Question: at which pressure does the lattice parameter a of ZrTa3Nb4N8 (P3m1) reach 2.9508 Å, within 0.0020 Å? Calculations with r2SCAN in VASP 6.6.1 are used to find out. We can set up runs at 0, 3, 6, 9 and 12 GPa and at no other setting.

Beginning with 0 GPa, the value comes out at 2.9842 Å. So far the value is too high. Known from physics: pressure usually shortens the lattice parameters. Next run uses 6 GPa and gives 2.9671 Å.

A straight line through the last two runs reaches the target at about 11.7 GPa. The nearest available setting is 12 GPa, which gives 2.9514 Å. That is within the tolerance of the target, so the search stops here.